Determination of the share of Li replaced by Na at which Li2O (antifluorite) attains a prescribed volume per atom

It is asked at which share of Li replaced by Na the volume per atom of Li2O (antifluorite) reaches 12.41 Å³, within 0.30 Å³. The question is answered by calculations with PBEsol+D3(BJ) in GPAW. The settings open to calculation are restricted to 0, 37.5, 62.5, 75 and 100 %.

At 37.5 %, the first run yields 10.22 Å³. This falls short of the target, but one run alone does not reveal how the value responds to the setting. A second run at 62.5 % gives 11.61 Å³. A straight line through the last two runs reaches the target at about 77 %. The nearest available setting is 75 %, which gives 12.29 Å³. This is within the tolerance, and the search ends.